The aim is a uniaxial stress of -0.9 GPa (tolerance 0.1 GPa) for GeO2 (P3_121), to be reached by adjusting the strain along [1-100] under uniaxial stress. All runs are carried out with MACE 0.3.16 at the MACE-MPA-0+D3(BJ) level. No settings other than -1.6, -0.8, +0.8 and +1.6 % are available for runs.

Starting at -0.8 %, the calculation yields -0.5 GPa. A value that is too high has been obtained up to this point. Given that more stretching needs more tensile stress, the next run is made at -1.6 %. The result is -0.9 GPa. The tolerance is met, and no further runs are needed. In all, two runs were made.